The question is which of 15 films that contain strontium has a minimum direct gap of 4.066 eV, within 0.100 eV. I calculated candidates one at a time using HSE06 in the unnamed plane-wave code.

The mean nearest-neighbour distance of each candidate is already known from earlier calculations, and I list it in the table below.

| candidate | crystal structure | film | mean nearest-neighbour distance (Å) |
|---|---|---|---|
| Sr2ZnAsP(110) | Cmc2_1 | 16.3 Å | 2.66 |
| Sr3Al2O6(101) | I4/mmm | 11.0 Å | 2.02 |
| SrN6(010) | Fddd | 8.6 Å | 1.37 |
| Sr2ZnBiP(010) | P2_1/m | 4.5 Å | 2.56 |
| SrCa4O5(010) | C2/m | 6.8 Å | 2.24 |
| SrO2(100) | Cmcm | 12.9 Å | 1.81 |
| Sr2NF(001) | Fd-3m | 7.9 Å | 2.55 |
| SrTa2O6(11-20) | P-31m | 10.6 Å | 1.97 |
| SrAlGaSe4(101) | P4/nbm | 12.0 Å | 2.47 |
| Sr5TeSe4(100) | I4/m | 9.9 Å | 3.03 |
| Sr2TiO4(100) | I4/mmm | 3.9 Å | 2.04 |
| SrZnO2(010) | Pnma | 8.3 Å | 2.02 |
| SrCu2SiS4(100) | I-42m | 6.1 Å | 2.29 |
| Sr2ZnCu2S2O2(100) | I4/mmm | 7.9 Å | 2.24 |
| Sr2MgSb2(010) | Cmc2_1 | 8.8 Å | 3.01 |

Among films that contain strontium, a larger mean nearest-neighbour distance has mostly gone with a smaller minimum direct gap in earlier results, so I let that guide which candidate to try.

I began with Sr3Al2O6(101) and got 4.384 eV.

That is too high, so next is a crystal with a larger mean nearest-neighbour distance: Sr2TiO4(100), with 2.04 Å. It gives 4.119 eV.

That is close enough to 4.066 eV, so the search ends with this crystal.